Setting share of Te replaced by Se so that GaInTe2 (P2/m) has the wanted volume per atom

Target: a volume per atom of 24.7 Å³ for GaInTe2 (P2/m), with a tolerance of 0.2 Å³. The setting to vary is the share of Te replaced by Se, and the calculations use PBE in VASP. Only the settings 0, 16.7, 50, 83.3 and 100 % are available, so the search is limited to these values.

At 0 %, the first result is 28.6 Å³. The value from the first run, made at the extreme setting, is too high. With only one direction left, we take 50 % next. The result is 26.5 Å³.

The linear estimate from the last two runs puts the target near 93 %. We run at 100 %, the closest setting available, and get 24.0 Å³. A straight line through the last two runs reaches the target at about 86 %. The nearest available setting is 83.3 %, which gives 24.8 Å³. That result is close enough to the target of 24.7 Å³, and we stop after four runs.